## Looking through crystals that contain lead for the right effective hole mass

Among 11 crystals that contain lead, I'm looking for one whose effective hole mass comes to 2.4 mₑ, within 0.1 mₑ. Method: MS2 in VASP, one candidate per run. The geometries used here were relaxed with PBEsol first. Here is the band gap for each candidate, taken from earlier calculations.

```
candidate           band gap (eV)
BaCu4PbO4 (I-4m2)            1.45
Cs4Pb4Br11Cl (Pm)            3.13
HfTiPb2O6 (P4/mmm)           2.34
Pb2SeS (Fd-3m)               0.34
Si4PbC5 (I-4)                2.21
TiSnPb2O6 (Pmm2)             2.37
CsPbBrCl2 (Pmn2_1)           3.34
Cs4Pb4BrCl11 (Pm)            3.43
Sr2TiPbO6 (P4/mmm)           1.51
SiSnPb2O6 (R-3)              1.77
GePb4Te4Se (R3m)             0.48
```

The choice leans on earlier results for crystals that contain lead, where a larger band gap has mostly meant a larger effective hole mass. CsPbBrCl2 goes first and comes out at 1.7 mₑ. That's too low, so next is a crystal with a larger band gap: Cs4Pb4BrCl11, at 3.43 eV. It gives 2.3 mₑ. So this crystal is the one, and no further candidates need checking.